### Finding the biaxial strain in the (010) plane at which NbReW2S8 (Pmm2) reaches a given density

In this example, the biaxial strain in the (010) plane is sought at which the density of NbReW2S8 (Pmm2) reaches 7.311 g/cm³, within 0.020 g/cm³. The question is answered by calculations with rev-vdW-DF2 in VASP. For this question, the settings at which runs can be carried out are -2.4, -1.6, -0.8 and 0 %, and no others.

At 0 %, the first run gives 6.994 g/cm³.

So far the result is too low. It is known that stretching a crystal usually lowers its density. Accordingly, -0.8 % is tried next, and 7.094 g/cm³ is obtained.

A straight line through the last two runs reaches the target at about -2.54 %. The nearest setting available is -2.4 %, where 7.300 g/cm³ is obtained.

The result is close enough to the target, 7.311 g/cm³, and no further runs are needed. In total, three runs were made.